# Finding the biaxial strain in the (11-20) plane that gives LuYO3 (P3m1) a target minimum direct gap

At what biaxial strain in the (11-20) plane does the minimum direct gap of LuYO3 (P3m1) come to 6.061 eV, within 0.020 eV? To find out, we ran HSE06@PBE calculations in GPAW 26.7.0 at several settings. The crystal structures used here had been relaxed beforehand with PBE. The calculations can only be carried out at -2, -1, 0, +1 and +2 %, so the answer has to come from among these settings.

A first run at +2 % comes out at 5.729 eV. Since the extreme setting we began with gave a value that was too low, the search could only proceed in one direction. Running 0 % next gave 5.945 eV. The linear estimate from the last two runs is about -1.1 %. The closest setting we can use is -1 %, which yields 6.015 eV. From a straight line through the previous two points, the target should lie at roughly -1.7 %. Running at the nearest setting, -2 %, gives 6.055 eV. That is close enough to the target of 6.061 eV, and no further runs are needed.